Which of 11 crystals of space group C2/m that contain nickel has a maximum atomic spin moment of 1.3 μB, within 0.1 μB? The maximum atomic spin moment is calculated with PBE in FLEUR MaX-R8.1 for one candidate at a time. Before these calculations, the structures were relaxed with another method, PBEsol.

Earlier calculations provide the density of states near the Fermi level for every candidate, as collected in the following table.

```json
[
  {"candidate": "FeNi", "DOS within 0.2 eV of the Fermi level (states/eV per atom)": 0.91},
  {"candidate": "CoNi2Rh", "DOS within 0.2 eV of the Fermi level (states/eV per atom)": 1.21},
  {"candidate": "Fe4Ni3", "DOS within 0.2 eV of the Fermi level (states/eV per atom)": 1.04},
  {"candidate": "Fe4Ni3Pt", "DOS within 0.2 eV of the Fermi level (states/eV per atom)": 0.60},
  {"candidate": "MnFeCo2Ni4", "DOS within 0.2 eV of the Fermi level (states/eV per atom)": 1.01},
  {"candidate": "Mn4FeNiB4", "DOS within 0.2 eV of the Fermi level (states/eV per atom)": 0.86},
  {"candidate": "CoNi2Cu", "DOS within 0.2 eV of the Fermi level (states/eV per atom)": 1.03},
  {"candidate": "Co2NiPt", "DOS within 0.2 eV of the Fermi level (states/eV per atom)": 1.03},
  {"candidate": "FeNiRu2", "DOS within 0.2 eV of the Fermi level (states/eV per atom)": 1.15},
  {"candidate": "Fe2CoNi3Pd2", "DOS within 0.2 eV of the Fermi level (states/eV per atom)": 0.71},
  {"candidate": "Ni2PdPt", "DOS within 0.2 eV of the Fermi level (states/eV per atom)": 1.44}
]
```

Among crystals of space group C2/m that contain nickel, a higher density of states near the Fermi level has mostly gone with a smaller maximum atomic spin moment in earlier results, and this guides the search.

For Fe4Ni3Pt, the first candidate, the result is 2.7 μB.

Next, because the value is too high, comes FeNiRu2, whose density of states near the Fermi level of 1.15 states/eV per atom is higher. Its result is 2.1 μB.

Since the result is too high, the next candidate has a higher density of states near the Fermi level. This is Ni2PdPt, at 1.44 states/eV per atom, and it gives 0.8 μB.

Too low a result calls for a lower density of states near the Fermi level, and CoNi2Rh, with 1.21 states/eV per atom, gives 1.7 μB.

The search ends here without a suitable crystal. Its guiding rule, applied to the results obtained so far, points to a density of states near the Fermi level between 1.21 states/eV per atom and 1.44 states/eV per atom, yet no remaining candidate lies in this interval. Closest was CoNi2Rh, with 1.7 μB.